Searching crystals of 5 elements for a chosen effective electron mass

Candidates are calculated one after another until one has an effective electron mass of 0.105 mₑ, within 0.010 mₑ. The pool holds 8 crystals of 5 elements. The method is LDA in CP2K.

Each candidate has a band gap from earlier calculations. These values are collected in the table.

```
candidate       structure  band gap (eV)
Zn3Al3SbAs2Se3         Cm            0.9
Si2GeSn2CN8            Pm            1.2
ScAlGa2In2N6           P1            1.9
Zn2CdHgSeS3            Pm            0.4
Mg3ZnSi2Ge2N8          P1            3.4
Zn2AlAgS3O             Cm            1.0
AlGaIn2AsP3          Amm2            0.7
KCdCO3F             P-6m2            1.8
```

This search draws on earlier results for crystals of 5 elements. In those, the effective electron mass was mostly larger when the band gap was larger. The next candidate is chosen accordingly.

For AlGaIn2AsP3, the first candidate, the effective electron mass is 0.087 mₑ.

This is below the target. The next candidate should have a larger band gap. The choice is Zn3Al3SbAs2Se3 (0.9 eV), which gives 0.106 mₑ.

This is the crystal sought. The search stops after two runs.